Crystals that contain lead with a prescribed minimum direct gap

Among 12 crystals that contain lead, we look for one with a minimum direct gap of 1.0 eV, to within 0.1 eV. Candidates are calculated one after another with PBEsol in Quantum ESPRESSO. The table below gives the known mean atomic mass of each candidate.

```
candidate,structure,mean atomic mass (u)
GePbO4,Pmn2_1,57
SrZr2PbO6,P4/mmm,57
Ti2SnPb3O9,Cm,65
Si2SnPbO8,Cmmm,43
Cd2SnPb2S5,R3m,92
ZnPbSeS,P3m1,96
Pb5TeSe4,R-3m,148
ZnPbTeSe,P3m1,120
Pb3TeSe2,I4/mmm,151
NaTlPb2I6,P4/mmm,140
LaPb2BiO6,R-3,86
SrTiSnPbO6,Pmmm,56
```

Among crystals that contain lead, a higher mean atomic mass has mostly gone with a smaller minimum direct gap in earlier results. The search uses this as a guide.

We start with ZnPbSeS. The result is 1.5 eV. Too high, so a higher mean atomic mass is chosen: ZnPbTeSe, at 120 u. Result: 1.0 eV. ZnPbTeSe meets the target with 1.0 eV, after two runs.